## Matching a formation energy specification within crystals that contain gallium

Target: a formation energy of −1.1474 eV/atom, within 0.0500 eV/atom, among 11 crystals that contain gallium. Each candidate is calculated in turn with PBEsol in ABINIT 10.8.3.

For guidance, the table gives the already known mean atomic mass of every candidate.

```
candidate,structure,mean atomic mass (u)
GaInN2,Pm,53
AlGaIn2S6,P-6m2,52
AlGaTlP3,Imm2,66
AlGa5P6,Cm,47
Ga3AsP2,P3m1,58
Sc2Al2GaInN6,Cm,34
Mn2GaB2,Cmmm,40
GaInSb2N4,Pm,61
LuGaO3,R3c,59
GaSbP2,R3m,63
YScGaN3,Imm2,41
```

Among crystals that contain gallium, a higher mean atomic mass has mostly gone with a higher formation energy in earlier results, and the search uses this as a guide.

Run 1: GaInSb2N4, with 0.2338 eV/atom.

That is too high, so a crystal with a lower mean atomic mass is next: AlGa5P6, with a mean atomic mass of 47 u. It gives −0.4379 eV/atom.

Next, Mn2GaB2, picked for its lower mean atomic mass of 40 u because the last value was too high. It returns −0.3750 eV/atom.

The result for Mn2GaB2 moved away from the target, against the rule of thumb, so mean atomic mass is not all that counts. The search continues. Next, Sc2Al2GaInN6, picked for its lower mean atomic mass of 34 u because the last value was too high. It returns −1.1366 eV/atom.

The crystal meets the requirement, so no further candidates are checked. Total: four runs.